This section determines, by HISS calculations in the unnamed code, the strain along [001] under uniaxial stress that brings the minimum direct gap of AlCuS2 (I-42d) to 3.787 eV with a tolerance of 0.005 eV. Structural relaxation was carried out separately, with r2SCAN, before the present calculations were run. The set of permitted settings is limited to 0, +1, +2 and +3 %, and any run must use one of these.

A first calculation at 0 % returns 3.628 eV.

Next is +2 %, which gives 3.775 eV. It was chosen because the first run, at an extreme of the range, gave a value below the target, so only one side of the range was left to search.

Still short of the target, though heading the right way, so the next run goes on to +3 %. The result is 3.787 eV.

This is within tolerance of the target, so the search ends here.